Matching a chosen volume per atom among crystals of four elements: a worked exercise

Our target is a volume per atom of 23.36 Å³, with a tolerance of 0.40 Å³. The candidates are 10 crystals of four elements. We compute their volumes per atom one by one with MACE-MPA-0 in MACE 0.3.16. The table below gives the known mean atomic mass of every candidate.

| candidate | mean atomic mass (u) |
|---|---|
| NbV2MoO8 (Pmmm) | 35 |
| Sr3Ti2SnO9 (Cmmm) | 41 |
| Mn2Al2GaGe (P4mm) | 51 |
| NaAsTeSe (P3m1) | 76 |
| GaIn5As3N3 (Cm) | 76 |
| BaNb2PbO6 (P4mm) | 63 |
| TiNbMoSi6 (P2) | 45 |
| MgZnHgO3 (P3m1) | 56 |
| ScAl2InSe6 (R3) | 69 |
| Lu2GaInO6 (P-3m1) | 63 |

Among crystals of four elements, a higher mean atomic mass mostly goes with a larger volume per atom. This is known from earlier results. It helps us choose the next candidate. The first candidate is Mn2Al2GaGe. Its volume per atom comes out as 14.94 Å³. The last result lies below the target. We pick ScAl2InSe6, since its mean atomic mass of 69 u is higher. Its result is 23.09 Å³. That is close enough to 23.36 Å³. This crystal is our answer.